## The density across crystals of three elements: finding a match

Our goal is a crystal with a density of 4.33 g/cm³, within 0.20 g/cm³, among 11 crystals of three elements. With LDA+SOC in the unnamed plane-wave code, we calculate one candidate at a time until we find one. The following table shows the known mean atomic mass of all candidates.

```
candidate              mean atomic mass (u)
WMoSe4 (P-6m2)                        99.28
BaSr3O4 (Pm-3m)                       58.02
WSeS (P6_3mc)                         98.29
NbRuSb (half-Heusler)                105.25
HfSeS (P6_3mc)                        96.51
TaRuSb (half-Heusler)                134.59
NaInI4 (P3m1)                        107.57
Zn3Ni3Ge2 (Pmm2)                      64.68
SnSeS (P6_3mc)                        76.58
Al2SeS (P-6m2)                        41.25
Si2GeSn (P3m1)                        61.88
```

Since earlier results for crystals of three elements show that those with a higher mean atomic mass mostly have a higher density, we let the mean atomic mass guide our choice.

We start with NaInI4, whose density comes out as 5.41 g/cm³. The result lies above the target. Following the rule of thumb, we pick a crystal whose mean atomic mass is lower, namely HfSeS (96.51 u), and obtain 7.35 g/cm³. The rule of thumb fails for HfSeS, whose result lies further from the target than before. The mean atomic mass alone does not settle the matter, and we carry on. Since we are above the target, the next candidate should have a lower mean atomic mass. We choose Si2GeSn, whose mean atomic mass is 61.88 u, and get 4.38 g/cm³. This matches the target of 4.33 g/cm³, so the search stops after three runs.